# A crystal among crystals that contain tin with the target elastic constant C12

To find which of 15 crystals that contain tin has an elastic constant C12 within 4.0 GPa of 35.9 GPa, I calculated the candidates in turn with PET-MAD-S 1.6, using UPET. I already had the volume per atom of every candidate from previous calculations, listed below.

```
candidate          volume per atom (Å³)
TiSn3TeS7 (R3m)                   24.14
Th2Sn (I4/mcm)                    30.46
Ge3SnPb4 (R3m)                    33.72
MgSnTeSe (P4/mmm)                 26.90
Cs2SnI6 (Fm-3m)                   44.93
Pd5SiSn (R3m)                     16.58
SnO2 (Fd-3m)                      28.40
InCu2Au2Sn (I4mm)                 17.95
SnP (P-3m1)                       25.49
AgAuPd2Sn (P3m1)                  19.00
CuAgSn (R3m)                      18.13
CdSnBi2 (I-42d)                   38.19
GeSn2S3 (P-3m1)                   23.07
Zr4Ge3Sn (P3m1)                   22.23
Ca4SnBi (P4mm)                    33.23
```

Among crystals that contain tin, a larger volume per atom has mostly gone with a lower elastic constant C12 in earlier results. I let that steer which candidate to try.

1. The first candidate was SnO2. Its elastic constant C12 is 88.8 GPa.
2. The result exceeded the target, and a candidate with a larger volume per atom was chosen, CdSnBi2 at 38.19 Å³. This gave 32.1 GPa.

So this is the crystal I was looking for, and I stopped after two runs.